## The share of Ba replaced by Sr required for a target density of BaZrO3 (cubic perovskite)

For BaZrO3 (cubic perovskite), the share of Ba replaced by Sr is sought at which the density comes to 6.22 g/cm³ within 0.05 g/cm³. The runs use rigid-ion Morse in LAMMPS 22 Jul 2025. Calculations are available only at the following settings: 0, 25, 50, 75 and 100 %.

Starting at 75 %, the value comes out as 5.49 g/cm³. This is too low, and one run does not show which way to go. A second run at 100 % gives 5.24 g/cm³. The last two runs, joined by a straight line, meet the target at about 2 %. The run at 0 %, the nearest available, gives 6.21 g/cm³. This is within the tolerance, which ends the search after three runs.